Among 10 crystals that contain molybdenum, we want the one whose density of states near the Fermi level lies within 0.03 states/eV per atom of 0.32 states/eV per atom. We calculate the density of states near the Fermi level for one candidate at a time with MS2, using GPAW 26.7.0. Before these calculations, all structures had been relaxed with PBE. For each candidate the mean atomic mass is known in advance. The values are as follows.

```
candidate         mean atomic mass (u)
HfMoS5 (Pm)                         62
TaVMoSi6 (P2)                       55
TiMoS5 (Pm)                         43
WMoSiC (Pmm2)                       80
W6Mo (R-3)                         171
HfVMoSi6 (P2)                       55
CoMo2 (fluorite)                    84
ZrMoS5 (Pm)                         50
Ta2Co3Mo3 (Amm2)                   103
NiMo2 (fluorite)                    84
```

In earlier results for crystals that contain molybdenum, candidates with a higher mean atomic mass mostly showed a higher density of states near the Fermi level. That trend guides the selection here. Starting with WMoSiC, we obtain 0.46 states/eV per atom. That is above the target, so the next candidate should have a lower mean atomic mass: TaVMoSi6, whose mean atomic mass is 55 u. It gives 0.38 states/eV per atom. Since the value is too high, the next choice is ZrMoS5, whose mean atomic mass of 50 u is lower. It yields 0.33 states/eV per atom. That result is within the tolerance, so this crystal is the one sought.